The target is a minimum optical phonon frequency of 105 cm⁻¹, with a tolerance of 3 cm⁻¹, and the candidates are 11 crystals of space group R3m. Their minimum optical phonon frequency is calculated one by one with PET-OMat-S in UPET 0.3.1.

For each candidate, the bulk modulus is already known from earlier calculations. These values are listed below.

| candidate | bulk modulus (GPa) |
|---|---|
| CoPt2IrSi8 | 153 |
| AlInAs2 | 56 |
| In2TeC | 44 |
| Al5AsP4 | 79 |
| Zn3Cd5Se7S | 48 |
| V2Ni9W | 215 |
| CdPbTeSe | 46 |
| MgGeSeS | 55 |
| In5Bi2Sb3 | 34 |
| Li4In2CoAg | 48 |
| ScAl2InN4 | 208 |

The choice was guided by a trend seen in earlier results for crystals of space group R3m, namely that a higher bulk modulus mostly comes with a higher minimum optical phonon frequency.

For MgGeSeS, the first candidate, the minimum optical phonon frequency is 69 cm⁻¹.

With the result too low, CoPt2IrSi8 is chosen next for its higher bulk modulus of 153 GPa. It gives 31 cm⁻¹.

The calculation for CoPt2IrSi8 departs from the expected trend and moves away from the target. This indicates that other factors besides the bulk modulus play a part. The search continues with the remaining candidates. Since the result lies below the target, the next candidate should have a higher bulk modulus. This is V2Ni9W, with 215 GPa, and its calculation gives 105 cm⁻¹.

With this result the search is complete: this crystal is the one that was looked for, and it took three runs to find it.